Searching crystals of four elements for a chosen formation energy

We search among 9 crystals of four elements for one with a formation energy of -1.4449 eV/atom. A difference of 0.0800 eV/atom is allowed. Each candidate is calculated in turn with r2SCAN in VASP. The mean atomic mass is already known for every candidate. The table lists it.

| candidate | mean atomic mass (u) |
|---|---|
| SiGeSnO6 (P2) | 35 |
| Cs2TaAgS4 (Fddd) | 85 |
| Ta3NbAs2P2 (Cm) | 106 |
| ZrTaNbN3 (Imm2) | 68 |
| YSc4Al2N7 (Cm) | 30 |
| LaSc2AlN4 (I-4m2) | 39 |
| InB5Sb5As (Cm) | 71 |
| ScAl2GaO6 (Pmma) | 26 |
| GaBAsP (P3m1) | 47 |

For crystals of four elements, earlier results link mean atomic mass and formation energy. Where the mean atomic mass is higher, the formation energy is mostly higher too. This helps us pick candidates.

1. The first candidate is Cs2TaAgS4. Its formation energy comes out as -1.2766 eV/atom.
2. This is too high. So we pick a crystal with a lower mean atomic mass: ZrTaNbN3, with 68 u. It gives -1.3940 eV/atom.

It is within the tolerance, so the search ends with this crystal.